We search 12 crystals of three elements for a formation energy of 0.658 eV/atom within 0.100 eV/atom. The formation energy of each candidate is calculated separately with PBE+U in VASP. The table gives the known mean atomic mass for every candidate.

```
candidate	structure	mean atomic mass (u)
Eu2AlRu2	Cmce	106.6
FeNO4	Cmcm	22.3
CdFe2F8	I422	34.2
Gd2Ru12As7	P-3	97.7
Li5EuIn	Pnma	43.1
Cr3Sn2O9	Cc	38.4
BaCr3O7	Pmmn	36.8
V4TlO10	C2/m	37.9
GdAu4C4	P4_2/nnm	110.4
V2Mn4O13	Fmmm	27.9
YMnO3	P6_3cm	38.4
NaCr2F7	C2/c	26.0
```

Among crystals of three elements, a higher mean atomic mass mostly goes with a higher formation energy. This is known from earlier results. We use it to choose the next candidate.

For BaCr3O7, the first candidate, the formation energy is -2.158 eV/atom. The value lies below the target. The next choice is GdAu4C4, with a higher mean atomic mass of 110.4 u. It gives 0.592 eV/atom. The result agrees with the target of 0.658 eV/atom within the tolerance. This crystal is the one looked for.